YNi2B2C (I4/mmm): biaxial strain in the (110) plane required for a given density

For YNi2B2C (I4/mmm), which biaxial strain in the (110) plane gives a density of 5.986 g/cm³ within 0.020 g/cm³? Calculations with MACE-MPA-0 in MACE decide. Runs can be made only at -1.5, 0, +1.5 and +3 %.

At −1.5 %, the first run gives 6.248 g/cm³.

Result so far: too high. Known relation: stretching a crystal usually lowers its density. Next setting accordingly: 0 %. Value: 6.126 g/cm³.

A straight line through the last two runs reaches the target at about +1.7 %. The nearest available setting is +1.5 %, which gives 5.999 g/cm³.

That meets the target of 5.986 g/cm³ within the tolerance, so no further run is needed.

Summary of runs in the sequence carried out:

```
strain (%),density (g/cm³)
-1.5,6.248
0,6.126
1.5,5.999
```